For Fe (I4/mmm), we searched for the strain along [001] under uniaxial stress yielding a density of states near the Fermi level of 1.288 states/eV per atom within 0.004 states/eV per atom, with each run calculated at the PBE level in GPAW. Runs can be carried out only at -1.2, 0, +1.2 and +2.4 %, with no intermediate settings.

The first run, at 0 %, gives 1.258 states/eV per atom. As the value falls short of the target and one run alone gives no indication of direction, we tried +2.4 % next and obtained 1.208 states/eV per atom. A straight line through the last two runs reaches the target at about -1.4 %. The nearest available setting is -1.2 %, which gives 1.290 states/eV per atom. This value is within the tolerance, so the search ends after three runs.